Out of 15 crystals of space group Cm, I wanted one whose shear modulus came to 29.2 GPa within 4.0 GPa. I ran SevenNet-l3i5 calculations in SevenNet, one candidate after another.

The table below lists the volume per atom of each candidate, taken from earlier calculations.

| candidate | volume per atom (Å³) |
|---|---|
| Ga6PN5 | 12.9 |
| Sc3Al2InN6 | 10.8 |
| Cd3HgTeS3 | 28.7 |
| CuAgSi4P6 | 18.6 |
| HfIn2SiO7 | 14.0 |
| Al6PN5 | 11.9 |
| Hf2MnAs2 | 17.6 |
| AlIn4Sb5 | 35.2 |
| TiW3Si5 | 14.1 |
| MgZn3Cd2O6 | 13.8 |
| Sc2AlGaN4 | 10.5 |
| B6PN5 | 6.7 |
| ScZn2Al3O8 | 10.6 |
| ScAlGaInO6 | 12.2 |
| MgZn6CdO8 | 12.9 |

For crystals of space group Cm, a larger volume per atom had mostly gone with a lower shear modulus in earlier results. I chose candidates with that in mind. First I calculated Cd3HgTeS3. Its shear modulus was 13.4 GPa. Too low, so I moved to a smaller volume per atom and tried CuAgSi4P6, whose volume per atom is 18.6 Å³. The result was 31.5 GPa. That matched the target of 29.2 GPa within the tolerance, which made this crystal the answer.